For In2Ge2O7 (C2/m), the pressure giving a change in volume per atom of −4.5 % within 0.3 % is sought through revPBE+D3(BJ) calculations in CP2K. We considered exclusively the values 2.5, 5, 7.5 and 10 GPa.

The first run, at 5 GPa, gives −3.9 %. Above target after one run, the search continues at 10 GPa, with a result of −7.4 %. The results at 5 GPa and 10 GPa bracket the target. At 7.5 GPa, between them, the value is −5.6 %. Between the adjacent settings 5 GPa and 7.5 GPa, the results enclose the target of −4.5 %. Neither lies within the tolerance, however. The best available setting is 5 GPa, giving −3.9 %. A linear estimate puts the target at roughly 5.9 GPa.